Looking through crystals that contain magnesium for a wanted mean nearest-neighbour distance

Candidates: 15 crystals that contain magnesium. Wanted: a mean nearest-neighbour distance of 2.31 Å, allowing 0.04 Å. Each is calculated in turn with PBEsol in Quantum ESPRESSO 7.5. Before starting, the mean atomic mass of each crystal is available, as follows.

| candidate | mean atomic mass (u) |
|---|---|
| MgHgSnSe2S2 (C2) | 80.81 |
| MgZn3Hg2Se6 (Cm) | 91.29 |
| MgSiP2 (I-42d) | 28.58 |
| MgAl2GeN4 (I-4) | 25.87 |
| MgHg4S5 (I-4m2) | 98.70 |
| Mg3FeS8 (R-3) | 32.10 |
| Mg2CdAg (Heusler) | 67.22 |
| MgVSe2 (C2/m) | 58.30 |
| LaMg3 (Fm-3m) | 52.96 |
| Mg3Sb2 (P-3m1) | 63.29 |
| Ca3MgO4 (Pm-3m) | 26.07 |
| BaMgS2 (P4/mmm) | 56.44 |
| Mg3Cu5 (Amm2) | 48.83 |
| MgPb2S3 (Immm) | 89.15 |
| Mg4OsN4 (P-43m) | 38.16 |

Earlier results for crystals that contain magnesium show that those with a higher mean atomic mass mostly have a larger mean nearest-neighbour distance. Used this to choose the next candidate.

The first crystal calculated is MgHg4S5, giving 2.52 Å. The value is too high, so the next pick has a lower mean atomic mass. MgHgSnSe2S2, with 80.81 u, gives 2.48 Å. That is above the target. Moved to a lower mean atomic mass with Mg2CdAg, at 67.22 u. Result: 2.90 Å. Mg2CdAg breaks the rule of thumb, moving away from the target. So the mean atomic mass does not settle the matter by itself. Carrying on. Since the last result is too high, tried Ca3MgO4 (a lower mean atomic mass, 26.07 u) and got 2.33 Å. This is the crystal sought (target 2.31 Å). Search stopped after four runs.